The longitudinal speed of sound is to be 3.523 km/s, within 0.100 km/s, for one of 11 crystals of space group R-3. Candidates are calculated singly with PET-OMat-S, using UPET.

Known values of mean atomic mass for the candidates:

```
candidate,mean atomic mass (u)
NiCu5Sn6,90.7
KSbN2O8,26.4
Y3Pt4,149.6
FeCo3Se8,72.0
Ba2Zr2Hf3O12,62.3
Mg3FeS8,32.1
MnCoC2O6,23.4
HfZnO3,58.4
Sc2AlFeO6,26.9
CsAlC2O6,28.0
Li3CoF6,19.4
```

In earlier results for crystals of space group R-3, the mean atomic mass and longitudinal speed of sound mostly move in opposite directions, a higher mean atomic mass going with a lower longitudinal speed of sound. This shapes the choice. We begin with Sc2AlFeO6, which gives 8.171 km/s. Above target, so the next candidate has a higher mean atomic mass. This is Y3Pt4, at 149.6 u, giving 3.531 km/s. The result agrees with the target of 3.523 km/s within the tolerance, so this is the crystal sought.